Candidates among crystals that contain titanium for a set Young's modulus

Which of 11 crystals that contain titanium has a Young's modulus of 181.45 GPa, within 10.00 GPa? The Young's modulus is calculated for one candidate at a time with PET-OMat-S in UPET.

Known formation energies from earlier calculations, one per candidate:

```
candidate,structure,formation energy (eV/atom)
TiNbCu,P4/nmm,-0.08
ZrTi2WN4,P-3m1,-1.16
ZrHf2Ti2N5,R3m,-1.77
Ti2AlCo4Ag,Cmmm,-0.30
Ti5C2N3,P-6m2,-0.95
Ti2Pt2SeS7,Cm,-0.78
TiTaMo,Imma,-0.06
TiCo2Mo,Cmmm,-0.11
Ti2Nb3CrN6,P3m1,-1.13
TiTaAg2,P4/mmm,0.22
TiGaSb,Fdd2,-0.33
```

Earlier calculations on crystals that contain titanium show formation energies and Young's moduli mostly moving in opposite directions: a higher formation energy tends to come with a lower Young's modulus. The search relies on this. We begin with TiTaAg2. Its Young's modulus comes out as 113.37 GPa. The result lies below the target. A crystal with a lower formation energy comes next, TiCo2Mo (-0.11 eV/atom), and gives 162.91 GPa. Drawing a straight line through the last two points gives a formation energy of about -0.23 eV/atom for the target. Ti2AlCo4Ag, with -0.30 eV/atom, is the nearest remaining candidate and gives 176.44 GPa. The result meets the target, so this crystal ends the search.